This search runs through 9 crystals of four elements, one calculation at a time, until one has a refractive index of 2.08, within 0.03. All calculations use PBE in VASP. Earlier calculations already provide the minimum direct gap of each candidate, as listed below.

\begin{tabular}{lrr}
\hline
candidate & structure & minimum direct gap (eV) \\
\hline
LiZnPS4 & I-4 & 3.1 \\
CsRb3H2Br2 & I4/mmm & 3.0 \\
ScAl2InO6 & P-3m1 & 3.0 \\
MgGaInO4 & R3m & 2.0 \\
MgCdPb2O4 & Pm & 2.1 \\
RbScPBr & R3m & 2.1 \\
Sr3Ti2SnO9 & P4/mmm & 2.2 \\
RbKGeF6 & P3m1 & 5.8 \\
TiGe2SnO6 & R3m & 1.8 \\
\hline
\end{tabular}

Previous results for crystals of four elements point to a pattern. Those with a larger minimum direct gap tend to have a lower refractive index, and this pattern steers the search.

First in line is CsRb3H2Br2, with a result of 1.62. Too low, so we move to a smaller minimum direct gap. The choice is MgGaInO4, whose minimum direct gap is 2.0 eV, and its result is 2.01. A linear estimate from the two latest results suggests a minimum direct gap of roughly 1.8 eV. Among those not yet tried, TiGe2SnO6 is nearest, with 1.8 eV. Its result is 2.41. After three runs, the search comes up empty. The results point to a minimum direct gap somewhere between 1.8 eV and 2.0 eV for the wanted crystal, but no remaining candidate has one there. The nearest was MgGaInO4, at 2.01.